**Screening crystals that contain gallium by mean nearest-neighbour distance**

To find a crystal with a mean nearest-neighbour distance of 2.5896 Å (within 0.0300 Å) among 15 crystals that contain gallium, I ran MACE-MPA-0 calculations in MACE, one candidate after another.

For guidance, the table below gives the known mean atomic mass of each candidate.

```
candidate       structure  mean atomic mass (u)
Al2Ga2Bi2S9          Pbam                    60
Al2Ga4SbP5             Cm                    51
AlGa3O6               R-3                    33
Ga3InSb3P              Pm                    90
AlGa3P2N2            Cmm2                    41
Cr2GaC           P6_3/mmc                    46
LiMg6GaO8          P4/mmm                    22
AlGaPt       half-Heusler                    97
GaInCuO4              R3m                    45
Ti2Ga2GeSn           P4mm                    71
Ga2CS                 R3m                    46
AlGa3InAs5           Imm2                    73
AlGa3In4N8            P-4                    50
SrCaNbGaO6            I-4                    39
Al2GaBN4             Aem2                    24
```

I chose candidates with one trend in mind: in earlier results for crystals that contain gallium, those with a higher mean atomic mass tend to have a larger mean nearest-neighbour distance.

I started with AlGa3InAs5, which came out at 2.5077 Å. That is too low, so the next candidate had a higher mean atomic mass: Ga3InSb3P, at 90 u. It gave 2.5588 Å. The value falls short, which calls for a higher mean atomic mass. AlGaPt, with 97 u, gave 2.5824 Å. So this is the crystal in question, and the search ended after three runs.